### Progress on a search of crystals that contain aluminium by volume per atom

Which of the 13 crystals that contain aluminium reaches a volume per atom of 9.8 Å³, within 0.9 Å³? We answer this by calculating candidates one at a time with PBE in GPAW 26.7.0. For each candidate we already know the mean atomic mass, as shown below.

```
candidate,structure,mean atomic mass (u)
ZrAl2PbO6,R32,44.8
Y2AlInO6,R3,41.6
AlInAsP,P3m1,61.9
YZnAlPd,F-43m,71.9
AlNiRuW,F-43m,92.6
CaZrAl2Se6,I-42m,65.9
GaAlP2,I-42d,39.7
Al2GaAs2P,P1,50.8
AlInBi2,P-4m2,139.9
AlIn3SbAsP2,Ima2,78.8
Al2O3,R-3,20.4
AlIn2Sb3,I-4m2,103.7
YAl2N3,Pmmm,30.8
```

For crystals that contain aluminium, previous results suggest that the mean atomic mass and the volume per atom tend to rise together: a higher mean atomic mass mostly means a larger volume per atom. The search makes use of this.

The search begins with AlIn2Sb3, with a volume per atom of 33.9 Å³.

Since the value is too high, we picked YAl2N3, which has a lower mean atomic mass of 30.8 u. The result is 10.9 Å³.

The last two results define a straight line that reaches the target at a mean atomic mass of about 27.3 u. Among those left, Al2O3 is closest (20.4 u), and its result is 9.3 Å³.

The result lies close enough to 9.8 Å³, which makes this crystal the one we wanted. The search ended after three runs.